Search over shear strain ε_xz for a target shortest interatomic distance in Re (hcp)

This section follows a search for the shear strain ε_xz that brings the shortest interatomic distance of Re (hcp) to 2.723 Å, with a tolerance of 0.002 Å, based on PBE runs in the unnamed code. Runs are available at 0, +0.29, +0.57, +0.86, +1.14, +1.43, +1.71 and +2 % and at no other settings, which means the setting in question can only be one of these.

At +0.57 %, the first value obtained is 2.742 Å. Being too high, this value calls for a second run to settle the direction, made at +1.43 % and giving 2.723 Å. This lies within the tolerance, so the search ends here after two runs.